To find which of 9 crystals of space group C2/m that contain oxygen has a band gap of 4.5 eV, within 0.2 eV, we run optB88-vdW calculations in VASP 6.6.1 on one candidate at a time. Before these calculations, the structures had been relaxed with a different method, PBE.

Each candidate's mean atomic mass is already available:

| candidate | mean atomic mass (u) |
|---|---|
| MgGeO3 | 29 |
| Al2O3 | 20 |
| Hf5N5O2 | 83 |
| MgSnO3 | 38 |
| La2AlFeO6 | 46 |
| MgSiO3 | 20 |
| NbO2 | 42 |
| La2AlRuO6 | 50 |
| Hf5As5O2 | 108 |

For crystals of space group C2/m that contain oxygen, earlier results suggest that the band gap is mostly smaller when the mean atomic mass is higher. We let this guide the search.

First comes Hf5N5O2: 0.0 eV.

That is too low, so the next crystal should have a lower mean atomic mass: Al2O3, with 20 u. It gives 4.5 eV.

That is close enough to the target of 4.5 eV, so this crystal is the answer.